We look for the strain along [0001] under uniaxial stress that brings the band gap of ZnO (wurtzite) to 1.788 eV (tolerance 0.020 eV), calculating with G0W0@PBE in VASP. The crystal structures were relaxed beforehand with PBEsol. Only the settings 0, +0.75, +1.5 and +2.25 % are available for runs.

We start at 0 % and obtain 1.855 eV. +1.5 % is tried next and gives 1.743 eV. It was the only direction left, because the first run used an extreme setting and its value was too high.

The last two runs, joined by a straight line, point to about +0.90 %. The closest setting we can use is +0.75 %, giving 1.829 eV. Neither +0.75 % nor +1.5 % gives a result within the tolerance, although the target 1.788 eV lies between them and no setting lies in between. Of the two, +0.75 % is closer, with 1.829 eV. A linear estimate places the target at about +1.11 %.